We searched 13 crystals that contain sulfur for one with a minimum direct gap of 2.76 eV, within 0.09 eV. Each candidate was calculated in turn with r2SCAN+rVV10 in the unnamed plane-wave code. For each candidate, the mean nearest-neighbour distance is known from earlier calculations, as shown in the following table.

```json
[
  {"candidate": "ZnS (wurtzite)", "mean nearest-neighbour distance (Å)": 2.3247},
  {"candidate": "Hg2Pb2SeS3 (R3m)", "mean nearest-neighbour distance (Å)": 2.6473},
  {"candidate": "LaScTa2S8 (Cm)", "mean nearest-neighbour distance (Å)": 2.4069},
  {"candidate": "HfS2 (R-3m)", "mean nearest-neighbour distance (Å)": 2.5415},
  {"candidate": "CdSO4 (Pmn2_1)", "mean nearest-neighbour distance (Å)": 1.6049},
  {"candidate": "Sb2As4Te8S (C2/m)", "mean nearest-neighbour distance (Å)": 2.8446},
  {"candidate": "CdPbS2 (P3m1)", "mean nearest-neighbour distance (Å)": 2.6011},
  {"candidate": "Ge7SnS8 (Cm)", "mean nearest-neighbour distance (Å)": 2.4345},
  {"candidate": "CsY2CuS4 (Cmcm)", "mean nearest-neighbour distance (Å)": 2.6081},
  {"candidate": "W2Mo2Te5Se2S (Cm)", "mean nearest-neighbour distance (Å)": 2.5814},
  {"candidate": "In2SeS (Cm)", "mean nearest-neighbour distance (Å)": 2.5549},
  {"candidate": "Bi4Te4SeS (P2/m)", "mean nearest-neighbour distance (Å)": 3.0329},
  {"candidate": "Y2TlCuS4 (Cmcm)", "mean nearest-neighbour distance (Å)": 2.5727}
]
```

Among crystals that contain sulfur, a larger mean nearest-neighbour distance mostly goes with a smaller minimum direct gap, according to earlier results. This trend guided the search.

1. The first calculation, for HfS2, gives 2.14 eV.
2. To raise the result, we chose ZnS, whose mean nearest-neighbour distance is smaller (2.3247 Å). This gives 2.78 eV.

The result lies within the tolerance. This crystal is the one sought for a target of 2.76 eV, found after two runs.